## Tuning the volume per atom of BaZrAl2O6 (P2_1/c) by biaxial strain in the (001) plane

At which biaxial strain in the (001) plane does the volume per atom of BaZrAl2O6 (P2_1/c) come to 13.840 Å³? The answer is found by calculations with r2SCAN in VASP. A deviation of up to 0.030 Å³ is accepted. The available settings are limited to -2.4, -1.2, 0, +1.2 and +2.4 %.

At 0 %, the first run gives 13.663 Å³.

The current value is too low. It is known that stretching a crystal usually gives it more volume. The search therefore moves to +2.4 %, which gives 13.980 Å³.

A straight line through the last two runs reaches the target at about +1.3 %. The nearest available setting is +1.2 %. The run at +1.2 % gives 13.825 Å³.

The target of 13.840 Å³ is reached within the tolerance. The search stops after three runs.